## A search over the share of Mo replaced by W for a chosen ionisation energy of MoS2 (single layer)

This search aims to find the share of Mo replaced by W at which MoS2 (single layer) attains an ionisation energy of 5.760 eV, to within 0.010 eV, using PBEsol calculations in VASP. Only the settings 0, 25, 50, 75 and 100 % were available for the calculations, and any answer must be drawn from them.

At 25 %, the initial run gives 5.882 eV. The result lies above the target, and with only one run the direction is unknown, so a second run follows at 75 %, giving 5.766 eV. This lies within the tolerance, so the search ends here.